At which biaxial strain in the (001) plane does YSc4N5 (C2/m) reach an in-plane stress of -4.21 GPa, within 1.00 GPa? We determine this by LDA calculations with SIESTA. No settings other than -2, -1, +1 and +2 % can be used for a run.

The starting point is +1 %, with a result of 4.65 GPa. Known from physics: more stretching needs more tensile stress. With the current value too high, the search moves to -2 % and obtains -10.32 GPa. Drawing a straight line through the last two results, we expect the target near -0.8 %. The closest setting we can use is -1 %. It gives -4.88 GPa. The target is reached within the tolerance after three runs, and the search is complete.

The table below lists every run described above, in the order in which it was made.

| strain (%) | in-plane stress (GPa) |
|---|---|
| 1 | 4.65 |
| -2 | -10.32 |
| -1 | -4.88 |